Among 11 crystals that contain hafnium, one with a formation energy of −3.488 eV/atom is sought. The tolerance is 0.100 eV/atom. Calculations use MACE-MPA-0 in MACE 0.3.16 and cover one candidate per run. The mean nearest-neighbour distance of each candidate is known from earlier calculations. The values are listed below.

| candidate | mean nearest-neighbour distance (Å) |
|---|---|
| Mg7Hf (Fm-3m) | 3.18 |
| KLaHf2Se6 (P4/mmm) | 2.79 |
| Sr2HfTiO6 (I4/m) | 2.12 |
| Sc2Hf2InN5 (R-3m) | 2.28 |
| Y4Hf3SnO14 (R-3m) | 2.13 |
| HfSnO3 (P4mm) | 2.13 |
| Zr3HfSe8 (Pm) | 2.72 |
| Ba3HfTi2O9 (Cmm2) | 2.13 |
| ZrHf2Cr2N5 (R3m) | 2.17 |
| Sc3HfAl2Ga2 (C2/m) | 2.96 |
| HfTi2VSi4 (Pmm2) | 2.57 |

Among crystals that contain hafnium, a larger mean nearest-neighbour distance mostly goes with a higher formation energy. Earlier results show this. The search uses it as a guide.

First, Sc2Hf2InN5 is tried. Its formation energy is −1.520 eV/atom. The value lies above the target. So the next candidate should have a smaller mean nearest-neighbour distance. Sr2HfTiO6 is chosen, at 2.12 Å. Its result is −3.414 eV/atom. The calculation for Sr2HfTiO6 gives −3.414 eV/atom. The target is met after two runs.